Picking a crystal by its Debye temperature from crystals of space group R3m that contain sulfur

Among 12 crystals of space group R3m that contain sulfur, which one has a Debye temperature of 362 K, within 8 K? I find out with PET-OMAD-S calculations in UPET, one crystal at a time.

Earlier calculations give the volume per atom for each candidate, as listed here.

\begin{tabular}{lr}
\hline
candidate & volume per atom (Å³) \\
\hline
GeS & 19.49 \\
ZnIn4As4S & 26.65 \\
MgZn4Hg3S8 & 21.75 \\
MgZn2CdS4 & 21.38 \\
ZnAl4As4S & 22.22 \\
CuSiAsS & 18.73 \\
InCdAsS & 26.59 \\
Ga4CdBi4S & 30.27 \\
ZnHgSeS & 23.74 \\
CdHgTeS & 29.49 \\
MgCd3SeS3 & 24.98 \\
ZnGa4As4S & 22.08 \\
\hline
\end{tabular}

To pick candidates, I rely on what earlier results show for crystals of space group R3m that contain sulfur: those with a larger volume per atom mostly have a lower Debye temperature. My first calculation is for MgZn2CdS4, which gives 296 K. Since the value is too low, I move to CuSiAsS, whose volume per atom is smaller at 18.73 Å³. The result is 367 K. It matches the target of 362 K within the tolerance, so this is the crystal I was looking for.